Using LDA in VASP, I searched for the biaxial strain in the (001) plane at which NbAlPb2O6 (Pmm2) has a minimum direct gap of 1.412 eV, within 0.030 eV. Runs were only possible at -1.5, -0.75, 0, +0.75 and +1.5 %, so the answer is limited to those points.

Starting at 0 %, the result is 1.232 eV.

To see which way to go from a value that is too low, a second run at -1.5 % is needed. It gives 1.681 eV.

A straight line through the last two runs reaches the target at about -0.60 %. The nearest available setting is -0.75 %, which gives 1.422 eV.

With that, the target is met within tolerance and no further runs are needed.